The shear modulus of 14 crystals of space group I-4m2 is calculated one candidate at a time, with PET-OMat-S in UPET, until one comes within 3.00 GPa of 85.04 GPa.

Earlier calculations give the following values of mean nearest-neighbour distance for the candidates.

```
candidate  mean nearest-neighbour distance (Å)
Al3PN2                                  2.0124
Ge5Sn2Pb3                               2.7385
CaCoNiGe2                               2.5128
In3AsP2                                 2.6032
YFeNiSi2                                2.4333
LaCoPtSi2                               2.5741
SrAlGa3                                 2.7718
CaCoNiSi2                               2.4461
CoNiCuMo                                2.5381
Si5C                                    2.1752
ZrMnCrOs                                2.6805
CaCoNiSn2                               2.6927
Nb4CN2                                  2.1863
KLiMnS2                                 2.6461
```

Among crystals of space group I-4m2, earlier calculations indicate that those with a larger mean nearest-neighbour distance generally have a lower shear modulus, and the selection was made on this basis.

For the first candidate, Ge5Sn2Pb3, the shear modulus comes out as 21.89 GPa. This result is too low, so a crystal with a smaller mean nearest-neighbour distance is taken next: YFeNiSi2, with 2.4333 Å. It gives 91.15 GPa. From the last two results, a linear estimate gives a mean nearest-neighbour distance of roughly 2.4602 Å. The nearest remaining candidate, CaCoNiSi2, has 2.4461 Å and gives 58.86 GPa. The search ended without a result. On the evidence of the computed values and the rule that guided the selection, the sought crystal would have a mean nearest-neighbour distance between 2.4333 Å and 2.4461 Å, but none of the remaining untried candidates falls within that range. The closest value obtained was that of YFeNiSi2, at 91.15 GPa.